This brief looks for the biaxial strain in the (001) plane at which RuS2 (Pa-3) has a volume per atom of 14.820 Å³, to within 0.040 Å³. The calculations use PET-OMat-S and are run with UPET. For reference, the available settings are -1.5, -0.75, 0, +0.75 and +1.5 %, and no others.

Starting at 0 %, the calculation gives 15.032 Å³.

The value so far is too high. Since stretching a crystal usually gives it more volume, the next run moves to −0.75 %, which gives 14.836 Å³. This falls within the tolerance, so the search is complete.